# Screening crystals with the zinc-blende structure for a chosen value of the minimum direct gap

The question here is which of 10 crystals with the zinc-blende structure has a minimum direct gap of 1.90 eV, within 0.10 eV. The minimum direct gap is calculated for one candidate at a time with WC in GPAW 26.7.0.

The mean atomic mass is already known for every candidate and is listed below.

| candidate | mean atomic mass (u) |
|---|---|
| CdTe | 120.0 |
| AlP | 29.0 |
| AlN | 20.5 |
| AlAs | 51.0 |
| ZnS | 48.7 |
| SiC | 20.0 |
| SiSn | 73.4 |
| MgTe | 76.0 |
| SnC | 65.4 |
| CdSe | 95.7 |

Among crystals with the zinc-blende structure, a higher mean atomic mass has mostly gone with a smaller minimum direct gap in earlier results, and the choice of candidates follows this.

With CdTe as the first candidate, the result is 0.65 eV. To bring the value up, the next candidate is CdSe, whose mean atomic mass is lower at 95.7 u. The result is 0.45 eV. With CdSe, the result departs from the target rather than approaching it, so mean atomic mass does not account for everything. The search proceeds. With the value too low, SnC follows, having a lower mean atomic mass of 65.4 u. It gives 0.77 eV. Too low a result points to a lower mean atomic mass, and ZnS, at 48.7 u, is calculated next, yielding 2.06 eV. Linear estimation from the last two results gives a mean atomic mass of about 50.8 u. Of the remaining crystals, AlAs, at 51.0 u, lies nearest, and it yields 1.86 eV. The tolerance is satisfied, which identifies this crystal as the one the search was looking for.